We look for an electron affinity of 4.27 eV, within 0.05 eV, among 11 films with (11-20) faces. Each candidate gets its own PBEsol calculation in GPAW 26.7.0. Before these calculations, the structures had been relaxed with LDA. Below are the candidates with their band gap, taken from earlier calculations.

```
candidate        crystal structure                    film  band gap (eV)
LiGaO2(11-20)                 R-3m                   4.3 Å           2.11
CsICl2(11-20)                 R-3m                   9.0 Å           2.04
Al2AsP(11-20)                 P3m1                   3.9 Å           2.06
Na2YTlF8(11-20)                  –  8 Å, Tl at the surface           3.60
Al2GaP3(11-20)                P3m1                   5.8 Å           0.34
Cd2TeSe(11-20)                P3m1                   4.4 Å           2.22
GaInSb2(11-20)                 R3m                   4.4 Å           1.12
LiZnSb(11-20)               P6_3mc                   4.3 Å           0.95
BiSb(11-20)                    R3m                   6.6 Å           0.22
GaInAsN(11-20)                 R3m                   7.1 Å           0.23
GaInN2(11-20)                 P3m1                   8.3 Å           0.81
```

Earlier results for films with (11-20) faces show that a larger band gap mostly goes with a smaller electron affinity. This guides the choice among these candidates.

Na2YTlF8(11-20) is calculated first and gives 4.15 eV. The value falls short. A smaller band gap should help, so LiGaO2(11-20) (2.11 eV) is next. It gives 3.34 eV. With LiGaO2(11-20), the value went the wrong way. The band gap alone does not decide the outcome. We go on. Since the result is too low, the next choice is GaInAsN(11-20), with a smaller band gap of 0.23 eV. The calculation gives 4.24 eV. Its result meets the target of 4.27 eV. This crystal is the answer.